# Mean nearest-neighbour distance of WMoSe2S2 (P-6m2) as a function of biaxial strain in the (0001) plane

For WMoSe2S2 (P-6m2), the biaxial strain in the (0001) plane that gives a mean nearest-neighbour distance of 2.5078 Å within 0.0020 Å is determined with rev-vdW-DF2, using CP2K. Only the settings 0, +1.2, +2.4 and +3.6 % are available for runs.

A value of 2.4848 Å results from the initial run at 0 %. Because stretching a crystal usually moves its atoms apart, and the value so far is too low, the search was moved to +2.4 %. A value of 2.5025 Å was found. A straight-line estimate through the last two points gives about +3.1 %. The nearest available setting is +3.6 %, and it yields 2.5114 Å. Neither +2.4 % nor +3.6 % gives a result within the tolerance, although the target of 2.5078 Å lies between them and no setting exists between the two. The best of them is +3.6 %, at 2.5114 Å. A straight line between their results meets 2.5078 Å at about +3.1 %.